The question for BaTiSnPbO6 (F-43m) is which strain along [001] under uniaxial stress gives a band gap of 2.711 eV within 0.009 eV. Runs with PBE in ABINIT settle it. The available runs cover -2.4, -1.2, 0, +1.2 and +2.4 % and no other settings.

We start at +2.4 % and obtain 2.583 eV. Run one was made at the edge of the available settings. Its value was too low, which leaves settings on one side only. Setting +1.2 % comes next and gives 2.645 eV. From the last two runs, a linear estimate gives -0.1 %. At 0 %, the closest available setting, the result is 2.707 eV. That meets the target of 2.711 eV within the tolerance. The search ends after three runs.